Calculations with MACE-MPA-0 in MACE were used to find the biaxial strain in the (11-20) plane that brings the in-plane stress of TiCo6Ge6 (P6/mmm) to -4.143 GPa within 0.700 GPa. Calculations are available only at -2, -1, +1 and +2 %.

At +1 %, the first calculation yields 3.379 GPa. The value obtained so far is too high, and more stretching needs more tensile stress. The search therefore moved to -1 %, where the result is -3.780 GPa. This meets the target within the tolerance, so the search terminates.